The target is a lattice parameter a of 3.5083 Å for MgBe2N2 (P-3m1), within 0.0300 Å. We calculate with PET-OMAD-S in UPET 0.3.1 to locate the share of N replaced by P that gives it. Runs are available at 0, 50, 75 and 100 % and at no other setting.

A first calculation at 100 % gives 3.6286 Å.

The opening run at the edge of the range returns a value above the target. That leaves settings on one side only, and 75 % comes next, with a result of 3.4917 Å.

The value is close enough to the target, so the search concludes after two runs.